In this exercise I search 10 crystals of space group R-3 for a minimum direct gap of 6.0 eV, within 0.2 eV, calculating one candidate at a time with LDA in SIESTA. For each candidate, the formation energy is known from earlier work, and I collect the values in the following table.

```
candidate  formation energy (eV/atom)
LiAlC2O6                       -2.264
KAlC2O6                        -2.252
Al2O3                          -3.395
CsAlC2O6                       -2.244
Ba2TaBiO6                      -2.978
RbAlC2O6                       -2.240
CdSiO3                         -2.501
AlGaS3                         -1.093
CdSnO3                         -1.826
LiBiO3                         -1.415
```

In earlier results for crystals of space group R-3, the formation energy and the minimum direct gap mostly move in opposite directions: a higher formation energy usually means a smaller minimum direct gap. I let this guide the search.

My first calculation is for LiAlC2O6, which gives 5.1 eV. Too low. The next candidate should have a lower formation energy, so I pick CdSiO3 (-2.501 eV/atom), which gives 2.9 eV. With CdSiO3 I am further from the target than before, against the rule of thumb. Formation energy is not all that matters here, and I keep searching. I need a higher value, so I go to a crystal with a lower formation energy. For Al2O3, with -3.395 eV/atom, I get 6.1 eV. This is the crystal I was looking for, so the search ends after three runs.